Calculations with SevenNet-0, carried out in SevenNet for one candidate after another, are used to find which of 12 crystals that contain lead has a maximum zone-centre phonon frequency without LO shift of 265.34 cm⁻¹ within 20.00 cm⁻¹. Values of the bulk modulus, known from earlier calculations, are available for all candidates and are gathered below.

```json
[
  {"candidate": "Ge5SnPb4 (I-4m2)", "bulk modulus (GPa)": 42},
  {"candidate": "CdPbSeS (R3m)", "bulk modulus (GPa)": 57},
  {"candidate": "ScTaPb2O6 (Amm2)", "bulk modulus (GPa)": 101},
  {"candidate": "FePb3S4 (Cmmm)", "bulk modulus (GPa)": 58},
  {"candidate": "Cd3PbTe4 (R3m)", "bulk modulus (GPa)": 32},
  {"candidate": "SnPb4Se3S2 (R-3m)", "bulk modulus (GPa)": 46},
  {"candidate": "Pb3BPO3 (P6_3/mmc)", "bulk modulus (GPa)": 59},
  {"candidate": "Ge3Sn2Pb3 (Pm)", "bulk modulus (GPa)": 37},
  {"candidate": "V6SnPb (Pm-3)", "bulk modulus (GPa)": 145},
  {"candidate": "LaCeCd3Pb3 (P-4m2)", "bulk modulus (GPa)": 52},
  {"candidate": "Zr3Cu4Pb2 (P-62m)", "bulk modulus (GPa)": 92},
  {"candidate": "Sn2PbTe2Se (P3m1)", "bulk modulus (GPa)": 39}
]
```

Previous results for crystals that contain lead indicate that a higher bulk modulus mostly comes with a higher maximum zone-centre phonon frequency without LO shift. Candidates are chosen with this in mind.

The first candidate is Pb3BPO3, whose maximum zone-centre phonon frequency without LO shift comes out at 1136.43 cm⁻¹.

Above the target as it is, this result calls for a crystal with a lower bulk modulus. The choice falls on Cd3PbTe4, with 32 GPa, which gives 141.98 cm⁻¹.

The linear estimate from the last two results is a bulk modulus of about 35 GPa. Closest to this among those left is Ge3Sn2Pb3 at 37 GPa, giving 189.58 cm⁻¹.

The result lies below the target. The next candidate therefore has a higher bulk modulus, namely Ge5SnPb4 at 42 GPa, and gives 180.55 cm⁻¹.

The result for Ge5SnPb4 moved away from the target, against the rule of thumb, so the bulk modulus is evidently not all that counts. The search therefore continues. With the last value too low, LaCeCd3Pb3 is taken next, as its bulk modulus (52 GPa) is higher. The calculation yields 94.19 cm⁻¹.

With LaCeCd3Pb3, the result departs from the target rather than approaching it. This shows that the bulk modulus is not all that matters, and the search continues. Since the value falls short of the target, the search moves to FePb3S4, whose bulk modulus of 58 GPa is higher. Its result is 268.05 cm⁻¹.

That matches the target of 265.34 cm⁻¹ within the tolerance, so this is the crystal that was looked for.